We're searching for the thickness of a hydrogen-capped film with (010) faces that gives Si7Sn (Cmm2) a band gap of 0.30 eV, plus or minus 0.01 eV, by running PBEsol in Quantum ESPRESSO at several settings. We can only run the calculation at a fixed set of settings, namely 4.8, 9.5, 14.3 and 19 Å.

The first run, at 19 Å, gives 0.27 eV.

So the opening run was at the edge of the range, and it gave too low a value. There is no room to go further out, which means every remaining candidate is on one side. We take 9.5 Å next and get 0.54 eV.

We've bracketed the target between 9.5 Å and 19 Å. So we go to 14.3 Å, between the two, and get 0.30 eV.

That meets the target of 0.30 eV within the tolerance. The search took three runs in total.

The runs from the steps above are collected in the table below, in order.

```
thickness (Å)  band gap (eV)
19                      0.27
9.5                     0.54
14.3                    0.30
```